# Screening crystals that contain molybdenum for a wanted Debye temperature

We want to find, among 12 crystals that contain molybdenum, one with a Debye temperature of 335.85 K (within 10.00 K). Each candidate is calculated in turn using PET-OMAD-S in UPET 0.3.1.

For each candidate we already have the mean nearest-neighbour distance from earlier calculations:

| candidate | structure | mean nearest-neighbour distance (Å) |
|---|---|---|
| VMo | Cmmm | 2.594 |
| Nb2PtIrMo4 | Pm | 2.562 |
| CaMo2PbO8 | I-4 | 1.903 |
| TiMoCN | P4/mmm | 2.120 |
| Nb2Ru3MoSi3 | Amm2 | 2.474 |
| Ti4Mo3N7 | C2/m | 2.081 |
| Re3MoO12 | P4/mmm | 1.868 |
| Pd5Mo | P-62m | 2.711 |
| La3Mo2N3O4 | Immm | 2.131 |
| GaMo6Bi | Pm-3 | 2.521 |
| TaMoN2 | Pmma | 2.169 |
| HfTaMo2 | P4/mmm | 2.784 |

To choose the next candidate, it helps that for crystals that contain molybdenum a larger mean nearest-neighbour distance has mostly gone with a lower Debye temperature in earlier results.

1. The first candidate, GaMo6Bi, gives 415.30 K.
2. This is too high. Going to a larger mean nearest-neighbour distance leads to Pd5Mo, at 2.711 Å, which gives 336.79 K.

With this result the crystal counts as a match for 335.85 K, and no further candidates need to be checked.